The question here is which of 12 crystals of three elements has a minimum direct gap of 4.045 eV, within 0.200 eV. The minimum direct gap is calculated for one candidate at a time with HSE03 in VASP. Relaxed structures were taken from a prior step with r2SCAN.

For all candidates, the known mean atomic mass is given in the following table.

| candidate | structure | mean atomic mass (u) |
|---|---|---|
| Ga2PN | Cm | 46.1 |
| BaCd2Sb2 | P-3m1 | 121.1 |
| ScAlO3 | Cm | 24.0 |
| YPO4 | I4_1/amd | 30.6 |
| Sr3WO6 | R-3 | 54.3 |
| ZnCdTe2 | Pmn2_1 | 108.2 |
| HfTiO4 | P4/mmm | 48.4 |
| Sr2HfO4 | I4/mmm | 59.7 |
| GaAlN2 | Cm | 31.2 |
| Sr2TiO4 | I4/mmm | 41.0 |
| NaGaSe2 | R-3m | 62.7 |
| TaRuP | half-Heusler | 104.3 |

The choice of the next candidate draws on earlier results for crystals of three elements: there, a higher mean atomic mass mostly accompanies a smaller minimum direct gap. First, HfTiO4 is calculated, giving a minimum direct gap of 2.633 eV. The result is too low, so the next candidate should have a lower mean atomic mass: YPO4, at 30.6 u, which gives 7.735 eV. A straight line through the last two results puts the target at a mean atomic mass of about 43.5 u. Of the candidates left, Sr2TiO4 comes nearest at 41.0 u, and it gives 3.358 eV. To bring the value up, the next candidate is GaAlN2, whose mean atomic mass is lower at 31.2 u. The result is 4.043 eV. Here the tolerance is met, and this crystal is the one that was looked for.